**Finding a crystal with a given maximum gap near the Fermi level among nitrogen-doped crystals**

The aim is to find a crystal among 12 nitrogen-doped crystals whose maximum gap near the Fermi level is 0.6 eV, accurate to 0.1 eV. Candidates are run one at a time with r2SCAN in the unnamed plane-wave code. We already have the changes in volume per atom of all the candidates from earlier work:

```
candidate	crystal structure	defect	change in volume (%)
Na2SO4	Fddd	N-doped, cell of 28 atoms	1.19
Na2Cu2TeO6	C2/m	N-doped, cell of 44 atoms	0.37
Zn3Hg2S5	R3m	N-doped, cell of 30 atoms	-3.74
KNbO3	Amm2	N-doped, cell of 40 atoms	0.62
MgCr2O4	I4_1/amd	N-doped, cell of 28 atoms	-0.08
Mg2ZnO3	P-3m1	N-doped, cell of 24 atoms	0.66
BaSrCa2Sb2O	I4mm	N-doped, cell of 35 atoms	0.32
AlIn5As2P4	Cm	N-doped, cell of 36 atoms	-2.92
Zn4SiSnO8	F-43m	N-doped, cell of 56 atoms	0.06
Li3AsO4	Pmn2_1	N-doped, cell of 32 atoms	0.98
Sc2O3	R-3c	N-doped, cell of 40 atoms	0.61
Ca2PtO4	Pbam	N-doped, cell of 28 atoms	0.24
```

Earlier results for nitrogen-doped crystals show that those with a larger change in volume per atom mostly have a larger maximum gap near the Fermi level, which guides the choice.

For N-doped KNbO3, the first candidate, the calculated maximum gap near the Fermi level is 1.0 eV.

This is above the target, so we move to a crystal with a smaller change in volume per atom, namely N-doped Zn4SiSnO8 (0.06 %), which gives 1.4 eV.

With N-doped Zn4SiSnO8, the result moves further from the target rather than closer, so the change in volume per atom alone cannot guide the search. We keep going. Since the value is too high, a crystal with a smaller change in volume per atom comes next. That is N-doped MgCr2O4, at -0.08 %, and it yields 1.7 eV.

Contrary to the rule of thumb, N-doped MgCr2O4 takes us further from the target. The change in volume per atom evidently does not decide everything, and we carry on. Since the value is too high, a crystal with a smaller change in volume per atom comes next. That is N-doped AlIn5As2P4, at -2.92 %, and it yields 0.6 eV.

This crystal is the one sought, which ends the search after four runs.